For Ag (fcc), the question is which share of Ag replaced by Co gives a lattice parameter a of 4.044 Å, to within 0.030 Å. It is answered with PBE calculations in Quantum ESPRESSO. Calculations are restricted to 0, 25, 75 and 100 %, with no values in between.

A first run at 0 % yields 4.147 Å.

The search began at one end of the range, where the value came out too high. Moving to the only side left, 25 % gives 4.039 Å.

That is close enough to 4.044 Å, and the search finishes here.

Interpolation between the runs puts exactly 4.044 Å at about 23.8 %.